## Finding the pressure at which WS2 (2H-MoS2 type) reaches a target shortest interatomic distance

At which pressure does the shortest interatomic distance of WS2 (2H-MoS2 type) come to 2.344 Å, within 0.004 Å? This was determined from PBEsol calculations in the unnamed plane-wave code. Within this study, runs can be made at -2, -1, 0, 0.3, 0.7, 1.5, 1.8, 3, 5, 7.5, 9, 10, 22.5 and 45 GPa and at no other setting.

At 7.5 GPa, the initial calculation yields 2.370 Å. At this stage the result was too high. It is known that pressure usually brings the atoms closer together, so 45 GPa was chosen next, giving 2.311 Å. From a straight line through the two most recent points, the target lies at roughly 24.03 GPa. At 22.5 GPa, the closest setting available, we obtain 2.342 Å. The target is thus reached at 22.5 GPa, with 2.342 Å, after three runs.